Finding the pressure that gives NaF (rock salt) a target Poisson's ratio

For NaF (rock salt), we search for the pressure that gives a Poisson's ratio of 0.2350 within 0.0020, using PBEsol in Quantum ESPRESSO. Runs exist only at the following settings: 0, 1.5, 3, 4.5 and 6 GPa.

We start at 1.5 GPa and obtain 0.2487. The value lies above the target. A single run cannot tell the direction, so we try 3 GPa next and obtain 0.2608. A straight line through the two latest runs hits the target at roughly −0.2 GPa. At 0 GPa, the nearest available setting, the result is 0.2344. That matches the target of 0.2350 within the tolerance, and the search ends after three runs.